Among 9 films that contain indium, we look for a band gap of 1.47 eV, allowing 0.06 eV. Candidates are calculated one after another with PBEsol in the unnamed code. Earlier calculations give the mean nearest-neighbour distance of each candidate, listed below.

```
candidate        crystal structure                    film  mean nearest-neighbour distance (Å)
In2PN(110)                  Pmc2_1                   6.6 Å                                 2.18
InAgSn(010)                   Amm2                   5.2 Å                                 2.92
GaIn5N6(10-10)                P31m                   5.2 Å                                 2.03
AlIn4Sb2P3(010)                 Cm                   6.4 Å                                 2.53
In5As3P2(110)                    –  11 Å, P at the surface                                 2.58
Zr2InC(10-10)             P6_3/mmc                  14.4 Å                                 2.46
La4InTe3(100)               I4/mmm                   9.6 Å                                 3.14
In4As2PN(11-20)                R3m                   4.1 Å                                 2.37
GaInSbN(11-20)                 R3m                   3.9 Å                                 2.09
```

In earlier results for films that contain indium, candidates with a larger mean nearest-neighbour distance were mostly those with a smaller band gap. This informs which one we try next.

The first candidate is In5As3P2(110), with a band gap of 0.65 eV.

Since the value falls short, we try GaInSbN(11-20), whose mean nearest-neighbour distance is smaller at 2.09 Å. It gives 1.46 eV.

The search ends here, since this crystal is the one that matches 1.47 eV.